The question addressed here is what share of Nb replaced by Mo gives NbGa3 (I4/mmm) a lattice parameter c of 8.634 Å, to within 0.002 Å. Each step is a calculation with PBEsol, carried out in the unnamed plane-wave code. The available settings are limited to 0, 6.25, 11.11 and 20 %.

The first run, at 0 %, gives 8.677 Å. The first run used a setting at one end of the available range, and its value was too high. Only settings on one side therefore remain, and the next is 11.11 %, which gives 8.653 Å.

From a linear estimate the target should lie at roughly 19.9 %. The run is made at 20 %, the closest available setting, and returns 8.635 Å. As this is close enough to the target of 8.634 Å, no further runs were needed.

For reference, the runs are summarised below in the order in which they were performed.

| share replaced (%) | c (Å) |
|---|---|
| 0 | 8.677 |
| 11.11 | 8.653 |
| 20 | 8.635 |